**Searching crystals of space group Pmm2 for a target mean nearest-neighbour distance**

Using MACE-MPA-0+D3(BJ) in MACE, we calculate the mean nearest-neighbour distance of candidates from a set of 15 crystals of space group Pmm2, one at a time, until one lies within 0.0300 Å of 2.1645 Å.

For every candidate, the mean atomic mass is known beforehand and listed here.

```
candidate   mean atomic mass (u)
GaB3AsN3                      27
Mg2ZrSiO6                     26
ZrHfSO3                       58
ScPb2BiO6                     76
Hf3SnO8                       65
BaSrZr2O6                     50
ZrTiN2Cl2                     40
Al2In2Bi3P                   118
AlInBiAs                     106
Al2In2Sb3P                    85
Mg2ZrTiO6                     28
ZrHf3O8                       63
ZrSnPb2O6                     72
Sn3PbO4                       78
CdHg3I3Br5                   125
```

Earlier results for crystals of space group Pmm2 show that those with a higher mean atomic mass mostly have a larger mean nearest-neighbour distance. We use this to guide the choice.

First we calculate Sn3PbO4 and get 2.2436 Å.

Since the result is too high, the next candidate should have a lower mean atomic mass. We take ZrSnPb2O6 (72 u) and get 2.1400 Å.

This is the crystal we were looking for, so the search stops here.